## Choosing the pressure at which CsPt2Se3 (R-3m) attains a required lattice parameter c

We want the pressure at which CsPt2Se3 (R-3m) has a lattice parameter c of 19.55 Å, within 0.10 Å. To find it, runs are made with PBE in CP2K 2026.2. A run may be requested at 0, 2, 4 and 6 GPa, but not at any other setting.

The search starts at 0 GPa. The result there is 22.01 Å. The current value is too high. It is known that pressure usually shortens the lattice parameters, so the appropriate next step is 2 GPa, for which the value is 20.79 Å. A straight line through the last two runs reaches the target at about 4.0 GPa. The nearest available setting is 4 GPa, which gives 20.06 Å. From the last two runs, a linear estimate places the target near 5.4 GPa. The run at 6 GPa, the nearest available, yields 19.53 Å. Since this is close enough to 19.55 Å, the search ends at this point.